Target: a maximum zone-centre phonon frequency without LO shift of 498.65 cm⁻¹ ± 2.00 cm⁻¹ for TiN (rock salt). The setting varied is pressure, and each run is a PET-OMat-S calculation in UPET. The available settings are limited to 0, 3, 6, 9 and 12 GPa.

Starting at 0 GPa, the value obtained is 486.57 cm⁻¹. An undershoot at the very first run, which used the outermost setting, leaves a single direction open. Moving one step in that direction, to 3 GPa, gives 497.65 cm⁻¹. This is within the tolerance of the target, so the search ends here.